## Searching crystals of four elements for a chosen band gap

Task: among 12 crystals of four elements, find one whose band gap is 2.675 eV, within 0.100 eV. The band gap comes from PBEsol calculations in Quantum ESPRESSO 7.5, done one at a time. The table below gives the formation energy of every candidate, taken from earlier calculations.

| candidate | structure | formation energy (eV/atom) |
|---|---|---|
| Zn5HgTe4Se2 | P3m1 | -0.386 |
| Fe3Co3Ni5Pt | Pm | -0.082 |
| RbLaSi2O6 | P4/mmm | -2.670 |
| TiNbW2O8 | P2/m | -2.382 |
| Sr2ZrSnO6 | Pmm2 | -2.826 |
| AlGa5As4P2 | R3 | -0.350 |
| KLi2CuO2 | I4mm | -1.330 |
| Nb4VC2N3 | P-6m2 | -0.900 |
| RbLiTa2O6 | P4/mmm | -2.646 |
| V2CuHO6 | R3 | -1.736 |
| Li4Au2SiSn | R3m | -0.514 |
| Sr2HfTiO6 | C2/m | -3.360 |

Earlier results for crystals of four elements show that those with a higher formation energy mostly have a smaller band gap. This guides the choice of the next candidate. The search starts with V2CuHO6, which gives 0.423 eV. That is too low, so the next candidate has a lower formation energy: Sr2HfTiO6, with -3.360 eV/atom. It gives 2.741 eV. This crystal meets the target, which ends the search after two runs.